Search over biaxial strain in the (110) plane for a given minimum direct gap of SiC (zinc blende)

Which biaxial strain in the (110) plane brings the minimum direct gap of SiC (zinc blende) to 4.19 eV, within 0.03 eV? Calculations with revPBE+D3, done in SIESTA 5.4.2, settle this. The available settings are 0, +1, +2 and +3 %. No other setting can be run.

The first run, at +2 %, gives 4.28 eV.

Above the target. One point gives no direction. Second run at +1 %: 4.43 eV.

The last two runs define a straight line. It meets the target near +2.6 %. The closest setting is +3 %, which gives 4.13 eV.

No setting meets the tolerance. The neighbouring settings +2 % and +3 % give results on either side of 4.19 eV. Neither is close enough. The closest is +3 %, with 4.13 eV. A straight line between the two results reaches 4.19 eV at about +2.6 %.